### Finding the strain along [0001] under uniaxial stress at which Sn3N4 (P6_3/m) reaches a given volume per atom

For Sn3N4 (P6_3/m), the volume per atom depends on the strain along [0001] under uniaxial stress. Using r2SCAN in the unnamed code, we search for the strain along [0001] under uniaxial stress that gives 16.649 Å³, within 0.010 Å³. Consider only -1.5, -0.75, 0, +0.75 and +1.5 %, since runs at any other setting are not possible here.

A first calculation at +0.75 % gives 16.702 Å³. The current result is too high. It is known that stretching a crystal usually gives it more volume. The search therefore moves to −0.75 %, which gives 16.592 Å³. A straight line through the last two runs reaches the target at about +0.03 %. The nearest available setting is 0 %, which gives 16.646 Å³. The result is within the tolerance of the target value, so no further run is needed. The search took three runs.